In this example we search 11 crystals of space group Cm that contain oxygen for one with a minimum direct gap of 3.61 eV, within 0.10 eV. Each candidate's minimum direct gap is calculated in turn with r2SCAN in the unnamed plane-wave code. The table below lists the mean nearest-neighbour distance of each candidate, taken from earlier calculations.

| candidate | mean nearest-neighbour distance (Å) |
|---|---|
| Al3GaO6 | 1.794 |
| BaSrTi2O6 | 2.048 |
| ScInO3 | 2.061 |
| MgZnO2 | 1.966 |
| Mg2ZnCdO4 | 1.996 |
| Sc2TiSnO7 | 1.908 |
| La2SiGeO7 | 1.809 |
| Sc2NbSbO8 | 1.941 |
| HfSnO4 | 1.989 |
| Al2Cd3SnO8 | 1.976 |
| ZrTiPb2O6 | 2.014 |

Earlier results for crystals of space group Cm that contain oxygen show that those with a larger mean nearest-neighbour distance mostly have a smaller minimum direct gap. We use this to guide our choice.

Our first calculation is for Sc2NbSbO8, and it gives 4.16 eV. The result is above the target, so the next candidate should have a larger mean nearest-neighbour distance. We choose HfSnO4, with 1.989 Å, and get 3.58 eV. This is close enough, so this crystal is our answer after two runs.